Which of 12 crystals that contain germanium has a mean nearest-neighbour distance of 2.63 Å, within 0.04 Å? To answer this, we calculated the mean nearest-neighbour distance of the candidates one at a time, with PBE in Quantum ESPRESSO 7.5.

The table below gives the mean atomic mass of each candidate, which was known before the search began.

```
candidate   structure  mean atomic mass (u)
Zn4SiGeO8         I-4                 35.02
ZrHfTiGeO8        I-4                 43.18
Ta3Ge           Pm-3n                153.87
HfSiGe           Fdd2                 93.07
ZrSiGe           Fdd2                 63.98
YAl2Ge2         P-3m1                 57.63
Ba2ZnGeO5        Pmm2                 54.74
Si2GeN4            Pm                 26.40
HfSiGeO6           P2                 41.69
Ti3GeO8            C2                 28.69
Si3GeO8          Cmmm                 23.74
HfSi4GeN8         I-4                 33.97
```

Since earlier work on crystals that contain germanium found that a higher mean atomic mass usually accompanies a larger mean nearest-neighbour distance, the candidates were chosen with this in mind.

The search opened with Ba2ZnGeO5, which gave 2.05 Å.

That was lower than wanted, so the search continued with HfSiGe, which has a higher mean atomic mass at 93.07 u. Its result was 2.69 Å.

The result was too high. We therefore chose a candidate with a lower mean atomic mass, ZrSiGe with 63.98 u, and obtained 2.71 Å.

Contrary to the trend we had relied on, ZrSiGe moved the result away from the target, which tells us that more than the mean atomic mass is at work. We went on with the search. Since the value lay above the target, the next candidate was YAl2Ge2, which has a lower mean atomic mass of 57.63 u, and its calculation returned 2.64 Å.

The calculation for YAl2Ge2 gave 2.64 Å, which satisfies the target of 2.63 Å. In total the search took four runs.